### Search among single layers for a specified electron affinity

Question: which of 12 single layers has an electron affinity of 5.34 eV, within 0.06 eV? The electron affinity is calculated for one candidate at a time with r2SCAN in the unnamed code.

Known values of the band gap, from earlier calculations, are as follows.

```
candidate   band gap (eV)
Ti2PtSe3S3            0.4
Zr2TeSeS2             0.3
MnPS3                 0.9
ThTe2I2               1.8
Sn2BrN                0.7
MnZnCl4               2.9
Ge2BrN                1.1
Pb2BrN                1.3
PbCl2                 3.5
ZrSnS4                0.7
W3Te2Se4              1.4
SnS2                  2.0
```

Guided by earlier results for single layers, where a larger band gap mostly came with a smaller electron affinity, the search picks candidates accordingly.

Starting with PbCl2 gives an electron affinity of 4.11 eV. That is too low, so a crystal with a smaller band gap is next: SnS2, with a band gap of 2.0 eV. It gives 5.17 eV. On a linear estimate, the target corresponds to a band gap of about 1.8 eV. Running ThTe2I2, the closest remaining candidate at 1.8 eV, gives 3.95 eV. ThTe2I2 goes against the rule of thumb, showing that band gap does not fully determine the result. Further candidates follow. Next, Zr2TeSeS2, picked for its smaller band gap of 0.3 eV because the last value was too low. It returns 5.31 eV. Since this crystal fits, the search stops after four runs.